## Which of the crystals that contain cobalt comes closest to the wanted longitudinal speed of sound

The goal is a crystal with a longitudinal speed of sound of 5.4 km/s, within 0.1 km/s, from among 10 crystals that contain cobalt. Each candidate is computed separately using PET-OMat-S in UPET. Values of the volume per atom from earlier calculations are given below for all candidates.

```
candidate           volume per atom (Å³)
CoNi4Pd2Pt (P4mm)                   12.6
Co2Ni2PdPt3 (Amm2)                  13.3
CoIrSi2 (P2_1)                      12.3
Co3Ni2Si10 (Immm)                   12.9
CoGe2 (I4/mcm)                      14.2
FeCo8Ni3 (P-31m)                    10.9
Co7Ir (P-6m2)                       11.5
Fe3CoB2 (Fmm2)                       8.9
NbCo4W (P-6m2)                      12.4
V2Co3PtSi2 (Pm)                     12.5
```

Previous results for crystals that contain cobalt relate the two properties. Those with a larger volume per atom mostly have a lower longitudinal speed of sound, and this directs the choice.

The first candidate is V2Co3PtSi2. Its longitudinal speed of sound comes out as 5.2 km/s. This is too low, so a crystal with a smaller volume per atom is next: CoIrSi2, with 12.3 Å³. It gives 5.7 km/s. To bring the value down, a candidate with a larger volume per atom is taken: NbCo4W, at 12.4 Å³. The result is 5.5 km/s. This is the crystal sought. The search ends after three runs.